Setting the pressure to reach a wanted Young's modulus for TiRu (CsCl type)

The task: find the pressure at which TiRu (CsCl type) has a Young's modulus of 336.8 GPa, give or take 2.0 GPa. Each trial is a PBEsol calculation run in Quantum ESPRESSO. Only the settings 0, 3, 6 and 9 GPa are open to us, so we work with these.

Run one is at 0 GPa and yields 301.2 GPa. We began at one end of the range and got a value below the target. The search can only continue in one direction now. Trying 3 GPa gives 313.5 GPa. Using a linear estimate through the last two points gives about 8.7 GPa. The nearest setting is 9 GPa, and there the value is 335.8 GPa. That is within the tolerance of the target, so no further runs are needed.